The aim was to find, among 14 crystals of three elements, one whose effective electron mass is 0.625 mₑ to within 0.030 mₑ, calculating candidates one after another with RPBE in GPAW 26.7.0.

The minimum direct gap of every candidate is available from earlier calculations and is collected here.

| candidate | structure | minimum direct gap (eV) |
|---|---|---|
| TiGeO3 | cubic perovskite | 2.176 |
| Al3As2P | P3m1 | 1.968 |
| Al5InP6 | P3m1 | 1.990 |
| Ga2AsP | R3m | 0.593 |
| ZnBeS2 | P-4m2 | 3.233 |
| YTlS2 | R-3m | 2.651 |
| RbCdF3 | cubic perovskite | 4.304 |
| Al2AsP | R3m | 2.086 |
| CdZnS2 | P-4m2 | 1.427 |
| TiSiO4 | Cmmm | 1.154 |
| YInN2 | R-3m | 1.649 |
| SrTiO3 | cubic perovskite | 2.207 |
| YInN2 | P3m1 | 0.815 |
| AlInP2 | P-4m2 | 1.547 |

In earlier results for crystals of three elements, the effective electron mass was mostly larger where the minimum direct gap was larger. The search uses this as a guide. The first candidate is Ga2AsP, whose effective electron mass comes out as 0.046 mₑ. Since the result is too low, we chose YTlS2, whose minimum direct gap is larger at 2.651 eV, and obtained 1.059 mₑ. Joining the last two results by a straight line suggests a minimum direct gap of roughly 1.769 eV. The closest remaining candidate is YInN2 (R-3m), at 1.649 eV, which yields 0.169 mₑ. The last two results, taken on a straight line, call for a minimum direct gap near 2.162 eV, and the best match remaining, TiGeO3 with 2.176 eV, gives 0.291 mₑ. This is too low, so we turned to a crystal with a larger minimum direct gap: SrTiO3, whose minimum direct gap is 2.207 eV, gives 0.609 mₑ. This lies within the tolerance around the target of 0.625 mₑ, so this crystal is the one sought, found after five runs.